The pressure required for a prescribed mean nearest-neighbour distance in GaRu (CsCl type)

I ask at which pressure the mean nearest-neighbour distance of GaRu (CsCl type) reaches 2.5906 Å, within 0.0010 Å, and answer this with r2SCAN calculations in the unnamed plane-wave code. Calculations were feasible at 0, 1.5, 3, 4.5 and 6 GPa and at no other setting.

The initial run at 0 GPa gives a value of 2.5962 Å.

At this point my result was too high. It is known that pressure usually brings the atoms closer together, so the next setting I chose was 1.5 GPa, and it yielded 2.5906 Å. This matches the target of 2.5906 Å within the tolerance, so I stopped the search after two runs.